### ZrHfSe4 (single layer): share of Se replaced by S needed for a given ionisation energy

Goal: find the share of Se replaced by S at which the ionisation energy of ZrHfSe4 (single layer) reaches 5.892 eV, within 0.040 eV. Calculated with PBEsol in VASP. The available settings are 0, 37.5, 62.5, 75 and 100 %. Nothing in between can be run.

Started at 75 %. Result: 6.037 eV.

Value too high so far. Direction unknown, so tried 62.5 %. Got 5.880 eV. The result is within the tolerance. The search is finished after two runs.